The task is to find, among 11 crystals of four elements, one whose band gap is 1.319 eV to within 0.200 eV. Each candidate is calculated separately with mBJ in VASP. Before these calculations, the structures had been relaxed with LDA. For all candidates, the mean atomic mass is known in advance:

| candidate | structure | mean atomic mass (u) |
|---|---|---|
| SiSnCO6 | P2 | 28 |
| LuAl2GaO6 | R3 | 39 |
| Sr2HfTiO6 | I4/m | 50 |
| Sr6SnPbO2 | P4/mmm | 88 |
| SrTi2PbO6 | Fm-3m | 49 |
| ZrHf2TiS8 | P-42m | 63 |
| TaAlPb2O6 | P4/mmm | 72 |
| Cd2Sn2Se3S | R3m | 91 |
| Li2TaSbO6 | R3 | 41 |
| MgZn2CdO4 | P4/mmm | 41 |
| ScGa2InO6 | R3 | 40 |

Earlier results for crystals of four elements show that those with a higher mean atomic mass mostly have a smaller band gap. This guides the choice.

For the first candidate, SrTi2PbO6, the calculation gives 2.645 eV. To bring the value down, we pick a crystal whose mean atomic mass is higher: ZrHf2TiS8, at 63 u. The result is 1.188 eV. Since this result lies within the tolerance, this crystal is the one sought.